# Crystals that contain sodium: a search by band gap

The question is which of 8 crystals that contain sodium has a band gap of 3.425 eV, to within 0.100 eV. To answer it, we calculate the band gap candidate by candidate, using HSEsol in VASP 6.6.1. A different method, PBE, was used earlier to relax the crystal structures. We already have the mean atomic mass for all candidates, as listed here:

| candidate | structure | mean atomic mass (u) |
|---|---|---|
| NaAuTe | P6_3/mmc | 115.9 |
| NaCaIn3P4 | P-43m | 59.0 |
| NaLiTaNbO6 | C2 | 40.0 |
| Na2NbSbO6 | R3 | 35.7 |
| NaLaZr2O6 | Cmmm | 44.0 |
| NaSrIn3P4 | P-43m | 64.3 |
| K2Na2GeSe4 | Fddd | 57.0 |
| NaLiHfWO6 | R3 | 48.8 |

We can use a trend seen in earlier results for crystals that contain sodium. Those with a higher mean atomic mass mostly have a smaller band gap, which tells us where to look.

We start with Na2NbSbO6. Its band gap comes out as 4.178 eV. That is too high, so next we try a crystal with a higher mean atomic mass: NaLaZr2O6, whose mean atomic mass is 44.0 u. It gives 4.027 eV. We are above the target, which points to a higher mean atomic mass. The next candidate is NaLiHfWO6, with a mean atomic mass of 48.8 u, and it gives 3.939 eV. Since the result is too high, the next candidate should have a higher mean atomic mass. We take K2Na2GeSe4 (57.0 u) and get 2.327 eV. Here the search comes to an end without a hit. To see why, look at the range: based on what we have computed and the rule behind the search, the mean atomic mass should sit between 48.8 u and 57.0 u. Every candidate still left lies outside it. Of the crystals we did compute, NaLiHfWO6 came closest, with 3.939 eV.